The task is to find, among 10 films with (110) faces, a crystal with a maximum atomic spin moment of 1.29 μB within 0.10 μB. We calculate one candidate after another with PBE, using SIESTA.

From earlier calculations, I already know the mean nearest-neighbour distance of every candidate:

```
candidate        crystal structure                    film  mean nearest-neighbour distance (Å)
AlFe(110)                CsCl type                  10.1 Å                               2.4827
Hf2FeCoSi2(110)                  –  8 Å, Fe at the surface                               2.4042
MnSb3P(110)                      –   8 Å, P at the surface                               2.5199
Hf2CoNiSi2(110)                  –  8 Å, Ni at the surface                               2.4009
CrAu4(110)                    I4/m                   9.2 Å                               2.8215
BeFeNi2(110)                P4/mmm                   3.6 Å                               2.2494
AlCoPtIr(110)                    –  8 Å, Pt at the surface                               2.5135
MnBiSb3(110)                     –  8 Å, Bi at the surface                               2.7847
Co(110)                        fcc                   5.0 Å                               2.3984
Mn2Fe3Ni5(110)                   –  9 Å, Mn at the surface                               2.4878
```

Earlier results show a trend for films with (110) faces. When their mean nearest-neighbour distance is larger, their maximum atomic spin moment is mostly larger as well, so I let this guide the choice. We start with Hf2CoNiSi2(110), whose maximum atomic spin moment comes out at 0.00 μB. Since the last value is too low, the next candidate is MnSb3P(110), with a larger mean nearest-neighbour distance of 2.5199 Å. We obtain 3.80 μB. A straight line through the last two results places the target at a mean nearest-neighbour distance of about 2.4413 Å. Of the remaining candidates, Hf2FeCoSi2(110) comes closest (2.4042 Å), and it gives 1.28 μB. The result falls within the tolerance, so this is the crystal the search is after.